## Crystals that contain rubidium: search by Debye temperature

This page follows a search among 12 crystals that contain rubidium for a Debye temperature of 157 K, within 10 K. Each candidate gets its own MACE-MPA-0 calculation in MACE 0.3.16.

The following table gives the mean nearest-neighbour distance of the candidates, taken from earlier calculations.

```
candidate                  mean nearest-neighbour distance (Å)
Cs2Rb2Br2O (I4/mmm)                                     2.9843
RbK3Sn2I12 (P1)                                         3.0833
CsRbCa2Y2Te6 (C2/m)                                     3.1423
RbLaRu2O6 (P4/mmm)                                      2.1495
Rb8SiGeO8 (P1)                                          2.2011
RbMgHBr2 (Pmmm)                                         2.5947
RbLaSeO (Pmm2)                                          2.6253
Rb2SeBr6 (Fm-3m)                                        2.8884
RbBiSe2 (R-3m)                                          3.1151
RbCuAgBr4 (P4/nmm)                                      2.7208
CsRbTl2Bi4O8 (C2)                                       2.2868
RbAsO3 (cubic perovskite)                               2.1264
```

Among crystals that contain rubidium, a larger mean nearest-neighbour distance mostly goes with a lower Debye temperature, according to earlier results. This guides which candidate we try.

We start with RbAsO3, which gives 558 K. This is too high, so we move to a crystal with a larger mean nearest-neighbour distance: CsRbCa2Y2Te6, with 3.1423 Å. It gives 132 K. From the last two points, a straight line gave about 3.0827 Å for the mean nearest-neighbour distance at the target. RbK3Sn2I12, with 3.0833 Å, was nearest among those left and gave 73 K. The result for RbK3Sn2I12 runs against the rule of thumb, so other factors besides the mean nearest-neighbour distance play a part. Since the value is too low, we try Rb2SeBr6, which has a smaller mean nearest-neighbour distance (2.8884 Å). It gives 115 K. Fitting a straight line to the last two results gives about 2.6935 Å for the mean nearest-neighbour distance. The closest candidate left is RbCuAgBr4 (2.7208 Å), which yields 159 K. That makes this crystal the one we want, and we stop here.